Which strain along [001] under uniaxial stress gives NaBr (rock salt) a volume per atom of 27.92 Å³, within 0.03 Å³? We find out by calculation with PBE in Quantum ESPRESSO 7.5. Runs are available only at 0, +1, +2 and +3 %.

We begin at 0 %. The result is 27.57 Å³.
So far the value is too low. We know that stretching a crystal usually gives it more volume. The search therefore moves to +2 %. The result is 27.90 Å³.
This meets the target within the tolerance. The search took two runs.